At what biaxial strain in the (001) plane does the band gap of AlSb (zinc blende) come to 1.694 eV within 0.020 eV? I determined this with B3PW91 calculations in PySCF 2.15.1. The geometries come from an earlier relaxation with LDA. The available runs cover -4.5, -3, -1.5 and 0 % and nothing in between.

The run at 0 % comes out at 2.162 eV. My first run used a setting at one end of the available range, and the value came out too high. That left only the settings on one side. I ran -3 % next, and it gave 1.862 eV.

Drawing a straight line through the last two results puts the target at about -4.7 %. At -4.5 %, the nearest setting I can use, the result is 1.700 eV. This result meets the target within the tolerance, and three runs were enough.